Calculations with MACE-MPA-0+D3(BJ) in MACE were used to determine the pressure at which the change in volume per atom of Li2Mg2CO (R3m) reaches -1.69 %, within 0.20 %. No settings other than 1.5, 3, 4.5 and 6 GPa were considered in the calculations.

At 6 GPa, the first run yields -5.73 %. The extreme setting used first gave too low a value. Consequently, only the settings on one side were left to be tried, and the run with 4.5 GPa followed, yielding -4.46 %. By a linear estimate from the last two runs, the target lies at about 1.2 GPa. The run is made at the nearest available setting, 1.5 GPa, and gives -1.60 %. The deviation from the target is within the tolerance. The search was therefore closed.

For reference, all runs are collected below in the order in which they were performed.

```
pressure (GPa)  change in volume (%)
6                              -5.73
4.5                            -4.46
1.5                            -1.60
```